To find the pressure at which TiN (rock salt) attains a density of 5.48 g/cm³, within 0.01 g/cm³, we performed a series of r2SCAN calculations with VASP 6.6.1. Since runs are possible only at 0, 2.5, 5, 7.5 and 10 GPa, the answer is restricted to these values.

The first calculation, at 2.5 GPa, gives 5.44 g/cm³. It is known that pressure raises the density. As the current result was too low, this pointed to 7.5 GPa as the next setting, and the run there gave 5.53 g/cm³. From a linear estimate through the previous two runs, the target should lie at about 4.7 GPa. The closest setting that can be used is 5 GPa, and it gives 5.48 g/cm³. The result is thus within the tolerance, and the search concluded after three runs in total.